Which of the crystals of space group Pm-3m reaches a given shear modulus

The question here is which of 13 crystals of space group Pm-3m reaches a shear modulus of 25.16 GPa, within 5.00 GPa. Candidates are calculated one after the other with PET-OMat-S, using UPET 0.3.1.

For each candidate, the mean nearest-neighbour distance is already known from previous calculations. These values are listed below.

| candidate | mean nearest-neighbour distance (Å) |
|---|---|
| NbO | 2.13 |
| Hf4CN3 | 2.28 |
| ZnFe3C | 2.04 |
| Al8Fe4CoNi3 | 2.47 |
| Sc3BBi | 2.54 |
| Ta3NbC4 | 2.24 |
| GaFe3C | 2.02 |
| MgMn3C | 2.11 |
| Mg4N | 2.39 |
| S | 2.58 |
| HoY3N4 | 2.45 |
| Ba4SeS3 | 3.26 |
| HgIr3N | 2.26 |

Among crystals of space group Pm-3m, earlier results suggest that the shear modulus mostly falls as the mean nearest-neighbour distance rises. The search uses this to choose the next candidate.

1. First, GaFe3C is calculated. Its shear modulus is 116.77 GPa.
2. To bring the result down, the search picks a crystal with a larger mean nearest-neighbour distance: S (2.58 Å). It gives 23.62 GPa.

This is the crystal that was looked for, found after two runs.